Calculations with PBEsol in the unnamed plane-wave code are made, one candidate after another, to find which of 9 crystals of space group R3m reaches a formation energy of −0.7475 eV/atom within 0.0300 eV/atom. Previous calculations have established the volume per atom of all candidates. The values are collected in the table that follows.

| candidate | volume per atom (Å³) |
|---|---|
| CaAsCN | 20.445 |
| In2SbAs | 31.356 |
| CuScO2 | 12.307 |
| CaSbCN | 22.562 |
| Ga2In5P7 | 23.872 |
| Cd5Te2SeS2 | 28.984 |
| CaBiCN | 23.093 |
| Hg5Se4S | 28.130 |
| Ti2CN | 12.239 |

The selection is guided by a trend found earlier for crystals of space group R3m: those with a larger volume per atom tend to have a higher formation energy.

CaBiCN is calculated first and gives 0.0953 eV/atom. The value lies above the target. The search therefore turns to CuScO2, whose volume per atom of 12.307 Å³ is smaller, and obtains −2.0895 eV/atom. Drawing a straight line through the last two points, one expects the target at a volume per atom of roughly 18.932 Å³. CaAsCN, with 20.445 Å³, lies nearest to this and yields −0.2580 eV/atom. The search is concluded with a negative result. According to the results so far and the rule applied, the volume per atom of the sought crystal ought to lie in the interval from 12.307 Å³ to 20.445 Å³. Every untried candidate lies outside it. The closest value recorded is −0.2580 eV/atom, for CaAsCN.